The pressure is varied until the mean nearest-neighbour distance of Ni3Pd (Fm-3m) lies within 0.0020 Å of 2.4944 Å. The mean nearest-neighbour distance is obtained with MEAM in LAMMPS. Only the settings 0, 2, 4 and 8 GPa are available for calculation.

Run 1 is at 0 GPa and gives 2.5024 Å. The search has so far given a value that is too high. We used the fact that pressure usually brings the atoms closer together to choose the next setting. That setting is 2 GPa. The result is 2.4933 Å. The target is met within the tolerance. The search ends with this run.